**Finding the pressure at which Al12CuRu (Amm2) reaches a set lattice parameter b**

This search concerns Al12CuRu (Amm2): which pressure gives a lattice parameter b of 7.3471 Å, within 0.0080 Å? Each run is a PBEsol calculation in the unnamed plane-wave code. Only the settings 0, 2.5, 5 and 10 GPa are available, so the search is limited to these values.

First setting: 5 GPa. Result: 7.4207 Å. Because pressure usually shortens the lattice parameters and the current value is too high, the next setting to try is 10 GPa. This yields 7.3483 Å. This is within the tolerance, so the search ends here.